The aim here is to find the share of V replaced by W at which V (bcc) attains a mean nearest-neighbour distance of 2.56 Å, to within 0.01 Å. The answer comes from calculations with PBEsol, run in Quantum ESPRESSO. Calculations are available only at the following settings: 0, 25, 50, 75 and 100 %.

A first calculation at 100 % yields 2.73 Å.

With the extreme setting of the first run giving too high a result, every remaining candidate lay on a single side of it. Of these, 75 % was tried next, and the calculation returned 2.69 Å.

Since the value is approaching the target but has not reached it, the following run is at 25 %. It returns 2.60 Å.

A straight line through the last two runs reaches the target at about 3 %. The nearest available setting is 0 %, which gives 2.56 Å.

This meets the target within the tolerance, and four runs were needed in all.